I want to find, among 10 crystals that contain aluminium, one with a formation energy of −0.4111 eV/atom, within 0.0500 eV/atom. I compute the candidates one after another with SevenNet-0 in SevenNet.

Known values of the mean nearest-neighbour distance, from earlier calculations, for each candidate:

```
candidate       structure  mean nearest-neighbour distance (Å)
VAlFe2            Heusler                               2.4721
Nb6AlIn              Pm-3                               2.6366
Al2Ga2InAs2P3          Cm                               2.4223
AlGaIn2AsP3            Cm                               2.4462
Al8Cu3Pt               C2                               2.5240
AlCo3C              Pm-3m                               2.0153
AlPd            CsCl type                               2.6669
Al6PN5               P3m1                               1.9364
AlN              wurtzite                               1.9011
Sc2Al3InCd3O12         Cm                               2.0005
```

I guide the choice by a trend seen in earlier results for crystals that contain aluminium: those with a larger mean nearest-neighbour distance mostly have a higher formation energy. The first candidate is AlN, which gives −1.4538 eV/atom. With the result below the target, I go to a larger mean nearest-neighbour distance and calculate Al2Ga2InAs2P3 (2.4223 Å). It gives −0.4277 eV/atom. This crystal is the one I was looking for, so the search ends here.